## The Debye temperature of crystals that contain arsenic: a screening study

The task is to find, among 13 crystals that contain arsenic, one with a Debye temperature of 251 K, within 10 K. Candidates are calculated one after another with r2SCAN in the unnamed plane-wave code.

The following table lists the candidates together with their known mean atomic mass.

| candidate | structure | mean atomic mass (u) |
|---|---|---|
| Al2GaSbAs2 | P3m1 | 65.9 |
| YAs | rock salt | 81.9 |
| ScAs | rock salt | 59.9 |
| Ti2AsC | R-3m | 45.7 |
| BaSrAsCl | P4/mmm | 83.8 |
| Ga4SbAs2P | P3m1 | 72.7 |
| LaAs | rock salt | 106.9 |
| InAs | rock salt | 94.9 |
| GaAlAs2 | P3m1 | 61.6 |
| Al2AsP | P3m1 | 40.0 |
| Al3Ga3SbAs5 | P3m1 | 65.5 |
| Ga6SbAs5 | P3m1 | 76.2 |
| Al3AsP2 | Imm2 | 36.3 |

The choice is guided by earlier results for crystals that contain arsenic, in which a higher mean atomic mass mostly goes with a lower Debye temperature.

Starting with Al3AsP2, we obtain 499 K. The value is too high. InAs, whose mean atomic mass is higher at 94.9 u, comes next and gives 254 K. This matches the target of 251 K within the tolerance, so this crystal is the one we were looking for, found after two runs.